The question is at which biaxial strain in the (0001) plane the volume per atom of GaP (R-3m) comes to 19.83 Å³, within 0.05 Å³. It is settled by LDA calculations run in GPAW. The settings open to us are limited to -1.5, -0.75, 0, +0.75 and +1.5 %.

The first run, at -1.5 %, gives 19.60 Å³. Next run: -0.75 %, chosen because the value is too low and stretching a crystal usually gives it more volume. It gives 19.84 Å³. The search ends with this run, as the result lies within the tolerance.